### Finding a prescribed net spin moment per atom within crystals that contain silver

Among 10 crystals that contain silver, we seek one with a net spin moment per atom of 0.16 μB (within 0.03 μB). Candidates are calculated singly, with WC in FLEUR, until one meets this. The geometries were not relaxed with the method used here but beforehand with PBE. Earlier calculations give the density of states near the Fermi level for every candidate, as set out in the following table.

| candidate | structure | DOS within 0.2 eV of the Fermi level (states/eV per atom) |
|---|---|---|
| CoAg | Cmmm | 1.11 |
| Co3Ni4Ag | P2/m | 1.32 |
| CoAg | R-3m | 1.06 |
| LuAg2RuO4 | C2/m | 0.46 |
| Co2CuAg | P-6m2 | 1.03 |
| CoAg | CsCl type | 1.26 |
| MnNi4Ag3 | I4/mmm | 0.99 |
| AlCo2Ag | P-6m2 | 1.20 |
| AlCoAg | P3m1 | 0.77 |
| FeAg | R-3m | 0.93 |

Among crystals that contain silver, a higher density of states near the Fermi level has mostly gone together with a larger net spin moment per atom in earlier results, and this is used to choose among the candidates.

We start with CoAg (R-3m). Its net spin moment per atom is 0.89 μB. The result is above the target. We therefore move to a lower density of states near the Fermi level and take LuAg2RuO4 (0.46 states/eV per atom), which gives 0.11 μB. As the result lies below the target, the next choice is AlCoAg, with a higher density of states near the Fermi level of 0.77 states/eV per atom. It gives 0.35 μB. The search ends here without a match. Judging by the results so far and the rule that guided the search, the crystal sought should have a density of states near the Fermi level between 0.46 states/eV per atom and 0.77 states/eV per atom, yet none of the candidates still untried falls in that range. The closest result was that of LuAg2RuO4, at 0.11 μB.